The task is to find, among 10 crystals of four elements, the one with a maximum zone-centre phonon frequency without LO shift of 148.93 cm⁻¹ within 20.00 cm⁻¹. Calculations with PET-MAD-S 1.6 in UPET treat the candidates one by one.

The following table gives the bulk modulus of each candidate from earlier calculations.

| candidate | bulk modulus (GPa) |
|---|---|
| Ge2BiSb3Te8 (R3m) | 44 |
| AlGa2As2P (Imm2) | 69 |
| GaIn6As5N2 (R3m) | 69 |
| Al4InAs3P2 (R3m) | 69 |
| NaAsNF (R3m) | 70 |
| Cd3TeSeS (Cm) | 47 |
| Al2In4PN5 (P3m1) | 133 |
| MgZn2SeS2 (P3m1) | 64 |
| GaBSbAs (R3m) | 81 |
| Si2Ge2SnC (P3m1) | 86 |

Among crystals of four elements, a higher bulk modulus mostly goes with a higher maximum zone-centre phonon frequency without LO shift, according to earlier results. The search uses this to choose candidates. A calculation for Si2Ge2SnC, the first candidate, gives a maximum zone-centre phonon frequency without LO shift of 741.89 cm⁻¹. Too high. A candidate with a lower bulk modulus follows, namely Ge2BiSb3Te8 at 44 GPa, and yields 150.41 cm⁻¹. The crystal therefore fits the target, which ends the search.